Let's find, for Ir (hcp), the pressure at which the mean nearest-neighbour distance is 2.6984 Å, allowing 0.0020 Å either way. The calculations are done with r2SCAN in VASP. Here the choice is fixed in advance: a run is possible at 0, 5, 10, 15 and 20 GPa and at no other setting.

First we try 0 GPa, which gives 2.7206 Å. We are too high at this point. The physics helps here: pressure usually brings the atoms closer together. So we move to 5 GPa, and that gives 2.7092 Å. Put a straight line through the last two results and it crosses the target around 9.7 GPa. The closest setting on offer is 10 GPa, which gives 2.6985 Å. And that does it. At 10 GPa the value is 2.6985 Å, close enough to 2.6984 Å, and it took three runs.